# Which biaxial strain in the (0001) plane gives LuGa2InO6 (P-3m1) the wanted band gap

To find the biaxial strain in the (0001) plane at which the band gap of LuGa2InO6 (P-3m1) is 1.787 eV, within 0.001 eV, I ran a series of calculations with WC in FLEUR. Before these calculations, the structures were relaxed with PBEsol. Bear in mind that the calculations can be set up at -3, -2, -1 and 0 % and at no other settings.

The first run, at 0 %, gave 1.690 eV. With the first run at the very end of the range and its value too low, there was just one direction left to go. -2 % came next and gave 1.786 eV. Since this lies within the tolerance, the search was complete after two runs.